The density of crystals that contain nickel and a search for a chosen value

Among 15 crystals that contain nickel, I searched for the one whose density is 5.8 g/cm³, with a tolerance of 0.3 g/cm³. I calculated the density for each candidate in turn using PET-OMat-S in UPET 0.3.1.

Before calculating anything, I listed the known mean atomic mass of every candidate.

```
candidate    structure  mean atomic mass (u)
Ni2SiGe             Cm                 54.53
Cd2Co3Ni3C2      P-4m2                 60.17
YGa3Ni            Cmmm                 71.35
MnGaNi2         I4/mmm                 60.51
Ni6PdPt           Pmm2                 81.71
SrGaNi2Si         I4mm                 60.56
Ni2Bi3           P-3m1                148.87
Co2NiCuPt2      Pmn2_1                105.04
Al3NiPtRu         C2/m                 72.63
Zn2NiPd           Pmmm                 73.97
Ti3NiSi4            Pm                 39.33
Al2Ni3Cu3         R-3m                 52.59
Mg3Ni3As4        P-43m                 54.87
CeNiSn        P6_3/mmc                105.84
Al3Fe2Ni         P-3m1                 41.89
```

My choice was guided by a trend in earlier results for crystals that contain nickel: those with a higher mean atomic mass mostly also have a higher density. I started with Cd2Co3Ni3C2, which gave 8.8 g/cm³. The value was too high. I therefore picked Al3Fe2Ni, with a lower mean atomic mass of 41.89 u, and got 5.9 g/cm³. I took this crystal as the answer, having made two runs.